Finding the biaxial strain in the (100) plane that gives Cd4HgTe3Se2 (Imm2) a chosen mean nearest-neighbour distance

For Cd4HgTe3Se2 (Imm2), which biaxial strain in the (100) plane gives a mean nearest-neighbour distance of 2.702 Å? Within 0.001 Å is close enough. Calculations with Stillinger-Weber in LAMMPS will tell. Only a fixed set of settings is allowed: -1, -0.5, 0, +0.5 and +1 %.

To begin, we take 0 %. This yields 2.717 Å. So far the value is too high. Since stretching a crystal usually moves its atoms apart, the search moves to -0.5 %. The result is 2.711 Å.

Fit a straight line to the last two points. It meets the target at about -1.25 %. So the next run is at -1 %, the nearest setting, and gives 2.703 Å. The result falls within the tolerance. No further runs are needed.